### Finding the share of Ge replaced by C for a target maximum zone-centre vibration frequency in SiGe (zinc blende)

For SiGe (zinc blende), the maximum zone-centre vibration frequency depends on the share of Ge replaced by C. This search finds the share of Ge replaced by C that gives a maximum zone-centre vibration frequency of 579.39 cm⁻¹, within 20.00 cm⁻¹. The calculations are done with PET-MAD-S 1.6 in UPET 0.3.1. Only the settings 0, 25, 50, 75 and 100 % are available for runs.

At 0 %, the first run gives 410.71 cm⁻¹. With 50 %, the second run gives 648.89 cm⁻¹. It is chosen because the first run, made at the end of the range, gave a value that is too low. Only one side of the range was left to search. A linear estimate from the last two runs puts the target near 35 %. The closest setting that can be used is 25 %. It gives 585.19 cm⁻¹. This meets the tolerance. The workflow ends the search.